We have been determining, by calculation with r2SCAN+D3(BJ) in VASP 6.6.1, which pressure gives AuCl3 (P2_1/c) a volume per atom of 25.1 Å³ to within 0.1 Å³. Only the settings 0, 0.5, 1, 1.5 and 2 GPa were available for runs, and no values between them have been computed.

Our starting point was 0 GPa, where the calculation gave 25.9 Å³. The value obtained so far was too high, and since pressure lowers the volume per atom, the search moved to 1 GPa, which gave 24.3 Å³. Drawing a straight line through the two most recent results puts the target near 0.50 GPa. We therefore chose 0.5 GPa, which is as close as the settings allow, and found 25.0 Å³. This lies within the tolerance, so the search ended here after three runs.